AlInO3 (R3c): setting the density by way of the share of Al replaced by Ga

Here the task is to find which share of Al replaced by Ga gives AlInO3 (R3c) a density of 6.457 g/cm³, within 0.040 g/cm³, and PBE calculations in VASP do the work. Keep in mind, though, that runs are possible at 0, 25, 50, 75 and 100 % and nowhere in between.

Beginning at 25 %, the result is 6.168 g/cm³. We're too low, and we need a second point to see the trend, so we run at 0 %. The result is 5.978 g/cm³. That went the wrong way, so we switch to the other side, at 75 %, and get 6.531 g/cm³. The target is somewhere between 25 % and 75 %. We pick 50 %, which lies between them, and that gives 6.353 g/cm³. Neither neighbouring setting does the job. The result for 50 % and the one for 75 % bracket the target of 6.457 g/cm³, but both are outside the tolerance, so the search stops without a match. The nearer one is 75 %, at 6.531 g/cm³, and interpolating linearly between them puts the target at about 65 %.